### Finding the pressure that gives SnO2 (rutile) a target minimum direct gap

For SnO2 (rutile), the pressure is sought at which the minimum direct gap comes to 1.11 eV (within 0.02 eV). Calculations with PBE+SOC in VASP were used for this. The structures used were not relaxed with the present method but had been relaxed earlier with PBEsol. Runs can only be performed at the following settings: 0, 1.5, 3 and 6 GPa.

The initial run was done at 0 GPa and yields 0.95 eV.

A result that is too low at the edge of the range leaves only one direction open. Accordingly, 3 GPa was chosen next, giving 1.11 eV. With this, the tolerance is satisfied and the search was stopped.